To find the biaxial strain in the (0001) plane that brings the density of ZnS (wurtzite) to 4.249 g/cm³ (tolerance 0.007 g/cm³), we ran a series of PET-OMAD-S calculations in UPET. Within this study, runs can be made at -0.75, 0, +0.75 and +1.5 % and at no other setting.

A first calculation at +0.75 % results in 4.163 g/cm³.
At this stage the result was too low. It is known that stretching a crystal usually lowers its density, so 0 % was chosen next, giving 4.208 g/cm³.
At -0.75 %, the setting closest to the linear estimate of -0.68 %, the result is 4.253 g/cm³.
No further settings were tried, as this value falls within the tolerance. The search thus required three runs.